We search 12 films with (10-10) faces for one with a work function of 5.8 eV to within 0.1 eV, running PBEsol calculations in GPAW 26.7.0 one candidate at a time. Earlier calculations give the mean nearest-neighbour distance of each candidate, listed below.

\begin{tabular}{lrrr}
\hline
candidate & crystal structure & film & mean nearest-neighbour distance (Å) \\
\hline
HfTa2C3(10-10) & P-3m1 & 8.3 Å & 2.0847 \\
TiMoN2(10-10) & P-3m1 & 4.9 Å & 2.0327 \\
Ta3Nb3Si2C4(10-10) & – & 8 Å, Si at the surface & 2.2548 \\
KNa2Bi(10-10) & – & 9 Å, K at the surface & 3.0673 \\
In(10-10) & hcp & 5.8 Å & 3.1243 \\
AlGa(10-10) & – & 8 Å, Al at the surface & 2.7614 \\
Hf2S(10-10) & P6\_3/mmc & 5.8 Å & 2.5161 \\
CoNi2O3(10-10) & P-3m1 & 5.0 Å & 1.8218 \\
Al(10-10) & hcp & 19.7 Å & 2.8151 \\
NbW2(10-10) & P-3m1 & 7.8 Å & 2.5893 \\
Sr(10-10) & hcp & 7.2 Å & 4.0685 \\
AlCu(10-10) & R-3m & 4.8 Å & 2.4682 \\
\hline
\end{tabular}

Earlier results for films with (10-10) faces show that those with a larger mean nearest-neighbour distance mostly have a smaller work function. We use this to guide the choice.

The first candidate is Sr(10-10), with a work function of 2.6 eV.

That is too low, so the next candidate should have a smaller mean nearest-neighbour distance: HfTa2C3(10-10), with 2.0847 Å. It gives 4.5 eV.

We need to go up, so we try a smaller mean nearest-neighbour distance: CoNi2O3(10-10) at 1.8218 Å, which gives 5.7 eV.

With this result within the tolerance, we have found our crystal after three runs in total.